### Screening point defects in crystals that contain silicon for a target gap between filled and empty levels

The question is which of 10 point defects in crystals that contain silicon has a gap between filled and empty levels of 0.7 eV, within 0.1 eV. I calculate the gap between filled and empty levels with PBEsol in the unnamed code, one candidate at a time.

The candidates and their distances to the site's neighbours, taken from earlier calculations, are listed below.

\begin{tabular}{lrrr}
\hline
candidate & crystal structure & defect & mean distance to neighbours (Å) \\
\hline
SiO2 & I-42d & 12.5\% Bi & 2.089 \\
Cu2SiS3 & Cmc2\_1 & Cl-doped, cell of 36 atoms & 2.510 \\
Si5Ge & P-3m1 & P-doped, cell of 48 atoms & 2.338 \\
HfSiO4 & P2\_1 & Fe-doped, cell of 24 atoms & 1.764 \\
Cu2HgSiTe4 & I-42m & Ag-doped, cell of 40 atoms & 2.733 \\
Si3Ge6SnPb2 & P31m & Ga-doped, cell of 36 atoms & 2.423 \\
Si2GeN4 & Pm & 12.5\% Bi & 2.127 \\
Si2N2O & Cmc2\_1 & 25\% Ru & 1.915 \\
Hf2SiSnO8 & I-4m2 & Ge-doped, cell of 48 atoms & 1.763 \\
Hf2SiGeO8 & I-4m2 & 12.5\% N & 1.729 \\
\hline
\end{tabular}

Earlier results for point defects in crystals that contain silicon show that those with a larger distance to the site's neighbours mostly have a smaller gap between filled and empty levels. This relation guides the choice among the candidates.

1. Starting with Fe-doped HfSiO4, I obtain a gap between filled and empty levels of 1.2 eV.
2. That is too high, so the next candidate should have a larger distance to the site's neighbours. I chose Si2N2O with 25% Ru, whose distance to the site's neighbours is 1.915 Å. It gives 0.7 eV.

This is the crystal I was looking for, so the search ends here.